# Picking out one of the crystals that contain gallium by its band gap

This search asks which of 11 crystals that contain gallium reaches a band gap of 5.7 eV, within 0.2 eV. We use HSE06 in the unnamed plane-wave code and calculate one candidate at a time. Before these calculations, the structures had been relaxed with another method, PBEsol.

To guide the search, we can use the mean atomic mass of each candidate, which is already known and given in the table.

| candidate | mean atomic mass (u) |
|---|---|
| ScGa2N3 (Imm2) | 38 |
| GaGeSbTe4 (I-4m2) | 111 |
| AlGaBi2 (R3m) | 129 |
| GaCo (CsCl type) | 64 |
| Na2GaNiF7 (Imma) | 28 |
| AlGaO3 (R3c) | 29 |
| Y3ScGa4In4N12 (P3m1) | 51 |
| Ga2AsN (F-43m) | 57 |
| GaIn3SbN3 (Pm) | 72 |
| Li2GaInO4 (C2/m) | 33 |
| Sc3AlGa4O12 (P1) | 32 |

To choose among the candidates, we relied on a trend seen in earlier results for crystals that contain gallium: a higher mean atomic mass mostly goes with a smaller band gap.

We start with Ga2AsN. Its band gap is 0.0 eV. Since we are below the target, we look for a lower mean atomic mass. For AlGaO3 it is 29 u, and the result is 5.8 eV. That matches the target of 5.7 eV, and so this crystal is the one sought. The search took two runs in total.